For ZrHfVRe3 (P6_3mc), the biaxial strain in the (0001) plane giving a density of 13.93 g/cm³ within 0.03 g/cm³ is sought by calculation (PET-OMat-S, UPET 0.3.1). Settings that can be run are limited to -1.5, 0, +1.5 and +3 %.

At 0 % the first run gives 14.13 g/cm³. Value too high at this point. Because stretching a crystal usually lowers its density, the correction points toward +3 %. Run at +3 %: 13.71 g/cm³. A straight line through the last two runs reaches the target at about +1.4 %. Nearest available setting +1.5 %: 13.92 g/cm³. That meets the target 13.93 g/cm³ within tolerance. Search stopped after three runs.